This search goes through 8 sheets that contain tin until one reaches a minimum direct gap of 1.6 eV within 0.1 eV. Calculations use r2SCAN in VASP, one candidate at a time. Previous calculations provide the mean nearest-neighbour distance of every candidate, as listed below.

<table>
<tr><th>candidate</th><th>mean nearest-neighbour distance (Å)</th></tr>
<tr><td>SnAsSe</td><td>2.514</td></tr>
<tr><td>GeSnSe4</td><td>2.603</td></tr>
<tr><td>ZnSn3O4</td><td>2.086</td></tr>
<tr><td>SnPbBi4Te8</td><td>3.059</td></tr>
<tr><td>Sn2BiPCl2</td><td>2.448</td></tr>
<tr><td>Sn2AsPCl2</td><td>2.405</td></tr>
<tr><td>ZrSn2Se3S3</td><td>2.593</td></tr>
<tr><td>Sn2SbPCl2</td><td>2.436</td></tr>
</table>

The choice of candidate follows a trend seen in earlier results for sheets that contain tin: a larger mean nearest-neighbour distance mostly comes with a smaller minimum direct gap.

We start with Sn2AsPCl2. Its minimum direct gap comes out as 1.9 eV. Too high. The next candidate, Sn2BiPCl2, has a larger mean nearest-neighbour distance of 2.448 Å and gives 0.7 eV. The value falls short. Sn2SbPCl2, with a smaller mean nearest-neighbour distance of 2.436 Å, is tried next and gives 1.1 eV. The search ends here without a match. The results so far and the search rule put the wanted crystal at a mean nearest-neighbour distance between 2.405 Å and 2.436 Å, but none of the untried candidates falls in that range. The closest result was that of Sn2AsPCl2, at 1.9 eV.